The exercise asked which of 14 crystals of space group Amm2 that contain phosphorus had a volume per atom of 20.318 Å³, within 0.700 Å³. The volume per atom was calculated with MACE-MPA-0 in MACE 0.3.16, one candidate at a time.

For every candidate, the mean atomic mass had been known beforehand. The table below gave it.

```json
[
  {"candidate": "Sr4Ga2PN", "mean atomic mass (u)": 66.86},
  {"candidate": "Al2B2PN3", "mean atomic mass (u)": 18.57},
  {"candidate": "K2Ta2P3Cl3", "mean atomic mass (u)": 63.94},
  {"candidate": "AlGaIn6P8", "mean atomic mass (u)": 64.59},
  {"candidate": "Li4Fe4As3P", "mean atomic mass (u)": 42.24},
  {"candidate": "Li4Co3MoP4", "mean atomic mass (u)": 35.37},
  {"candidate": "Al4As3P", "mean atomic mass (u)": 45.46},
  {"candidate": "FeRuP", "mean atomic mass (u)": 62.63},
  {"candidate": "Sr4Al2PN", "mean atomic mass (u)": 56.18},
  {"candidate": "Ni2AsP", "mean atomic mass (u)": 55.82},
  {"candidate": "In2W2PC", "mean atomic mass (u)": 106.72},
  {"candidate": "Ag5PS4Cl2", "mean atomic mass (u)": 64.12},
  {"candidate": "Sr4In2PN", "mean atomic mass (u)": 78.14},
  {"candidate": "In4Sb3P", "mean atomic mass (u)": 106.94}
]
```

Earlier data on crystals of space group Amm2 that contain phosphorus showed a higher mean atomic mass mostly paired with a larger volume per atom. The next candidate was chosen with this in mind.

For the first candidate, Sr4Ga2PN, the calculation gave 28.462 Å³. Since the last result was too high, a candidate with a lower mean atomic mass was taken. For Li4Fe4As3P (42.24 u), 14.157 Å³ was obtained. From the last two results, a linear estimate gave a mean atomic mass of about 52.84 u. Of those not yet calculated, Ni2AsP was nearest at 55.82 u. It gave 13.572 Å³. Contrary to the rule of thumb, the value for Ni2AsP lay further from the target, which showed that mean atomic mass alone did not decide the outcome. We continued. Since the value was below the target, the search moved to a higher mean atomic mass with AlGaIn6P8, at 64.59 u, which gave 20.274 Å³. This crystal fell within the tolerance, so the search was complete after four runs.